A search through crystals of two elements for a given density

Calculations with SevenNet-0 in SevenNet, one candidate at a time, are used to find which of 12 crystals of two elements has a density of 12.60 g/cm³, allowing 0.40 g/cm³. The table below lists the mean atomic mass of each candidate, which is already known.

| candidate | mean atomic mass (u) |
|---|---|
| FePt3 (P4/mmm) | 160 |
| SiS2 (rutile) | 31 |
| CuRh (P3m1) | 83 |
| MgCd3 (Cu3Au type) | 90 |
| Ge11Sn (Cm) | 76 |
| ZrSe2 (Pbcn) | 83 |
| In2O3 (R-3) | 56 |
| FeF2 (rutile) | 31 |
| PtBi2 (Pa-3) | 204 |
| NaSn2 (Fd-3m) | 87 |
| Hf2Co (I4/mcm) | 139 |
| CoRh (P4/mmm) | 81 |

For crystals of two elements, previous calculations show that those with a higher mean atomic mass usually also have a higher density, and the search makes use of this trend.

The first candidate is Ge11Sn, and its density comes out at 5.12 g/cm³. That is too low, so the next candidate should have a higher mean atomic mass: FePt3, with 160 u. It gives 18.20 g/cm³. On a linear estimate from the last two results, the target lies at a mean atomic mass near 124 u. Hf2Co, with 139 u, is the closest of the remaining crystals and gives 12.88 g/cm³. This is within the tolerance of the target value, so this crystal is the answer.